Calculations with r2SCAN in the unnamed code are used to find out at which share of In replaced by Ga the formation energy of In4SbP3 (P-43m) equals -0.3169 eV/atom, within 0.0040 eV/atom. Only the following settings are available for runs: 0, 25, 50, 75 and 100 %.

Starting at 100 %, we find -0.3866 eV/atom. An initial calculation at the limit of the range gave a value below the target. Only settings in one direction are therefore left, and 75 % follows with -0.3433 eV/atom.

If the value changes linearly, the target lies at about 60 %. So we take 50 %, the nearest setting, and find -0.3178 eV/atom. This result is close enough to the target of -0.3169 eV/atom, and we stop here after three runs.